This search targets a minimum direct gap of 3.655 eV, within 0.010 eV, for SiO2 (P3_221). The variable is the thickness of a film with (0001) faces, and PBE+D3(BJ) calculations in VASP supply each value. The structures we use had previously been relaxed with a different method, PBEsol. Runs are available at 5.4, 9.1, 12.7 and 16.3 Å and at no other settings.

We begin at 16.3 Å and obtain 3.918 eV. With the first run at the edge of the range and its value too high, every remaining candidate lies on one side. The search turns to 12.7 Å and obtains 3.881 eV. We continue in the same direction to 5.4 Å, since the last step did not go far enough. It gives 3.652 eV. The value now falls within the tolerance, which ends the search after three runs.

For reference, the table below gives the full sequence of runs described so far.

```
thickness (Å)  minimum direct gap (eV)
16.3                             3.918
12.7                             3.881
5.4                              3.652
```